Which of 13 crystals of space group P3m1 has a minimum direct gap of 0.6 eV, within 0.1 eV? Candidates are calculated one at a time with PBEsol+D3 in SIESTA. Before these calculations, the structures were relaxed with r2SCAN. Below, each candidate is listed with its known mean atomic mass.

| candidate | mean atomic mass (u) |
|---|---|
| GaAlN2 | 31 |
| GaAlSb2 | 85 |
| Ga5InN6 | 46 |
| Zn2SeS | 60 |
| GeC | 42 |
| InSiCN | 42 |
| GaAlP2 | 40 |
| Ga5InP6 | 54 |
| GaSiCN | 31 |
| GaAlAs2 | 62 |
| AlSiCN | 20 |
| GaIn2P3 | 65 |
| ZnS | 49 |

Earlier results for crystals of space group P3m1 show that those with a higher mean atomic mass mostly have a smaller minimum direct gap. This guides the choice among the candidates.

Candidate 1 is Zn2SeS. Its minimum direct gap is 1.7 eV. The value lies above the target. The next choice is GaAlSb2, with a higher mean atomic mass of 85 u. It gives 0.3 eV. The result is below the target. A lower mean atomic mass is chosen next: GaIn2P3, with 65 u, which gives 0.6 eV. This crystal meets the target within the tolerance. The search is complete.